Finding the biaxial strain in the (100) plane that gives Al2Ru (Fddd) a set strain normal to the plane

At which biaxial strain in the (100) plane would the strain normal to the plane of Al2Ru (Fddd) come to 0.54 %, within 0.05 %? We answered this with r2SCAN runs in the unnamed code. The search was limited to the settings for which runs were possible, namely -1, -0.5, +0.5 and +1 %.

Starting at -0.5 %, we obtained 0.25 %.

The value was too low. Since a crystal that is stretched in a plane usually gets thinner across it, the next run used -1 %, which gave 0.51 %.

The value was within the tolerance, which ended the search.